Here the question is which of 14 crystals of space group I-42m gives a formation energy of −1.5389 eV/atom. A deviation of 0.0900 eV/atom is allowed. The formation energy is calculated candidate by candidate, using HSE06 in VASP 6.6.1. Earlier calculations give the mean nearest-neighbour distance of each candidate. The table lists them.

```
candidate   mean nearest-neighbour distance (Å)
Li3VO4                                     1.81
AlCd2AgSe4                                 2.50
InCd2CuSe4                                 2.53
Cu2HgSnSe4                                 2.49
LiAlCd2Te4                                 2.70
InCd2AuSe4                                 2.62
SrCaTi2O6                                  2.06
Ga2CdSiAs4                                 2.42
InCd2AgSe4                                 2.63
Li3BiO4                                    1.98
AlAgHg2Te4                                 2.71
Li3NbO4                                    1.90
Li2CdSnS4                                  2.43
GaCd2AgS4                                  2.39
```

Earlier results for crystals of space group I-42m show a trend. Those with a larger mean nearest-neighbour distance mostly have a higher formation energy. This guides the choice. First comes InCd2AgSe4. Its result is −0.6569 eV/atom. Too high. The next candidate needs a smaller mean nearest-neighbour distance. That is GaCd2AgS4, at 2.39 Å. Its result is −0.6860 eV/atom. The result is above the target. A crystal with a smaller mean nearest-neighbour distance is needed. Li3BiO4 has a mean nearest-neighbour distance of 1.98 Å, and it gives −1.5392 eV/atom. That is close enough to −1.5389 eV/atom. So this crystal is the answer. It took three runs.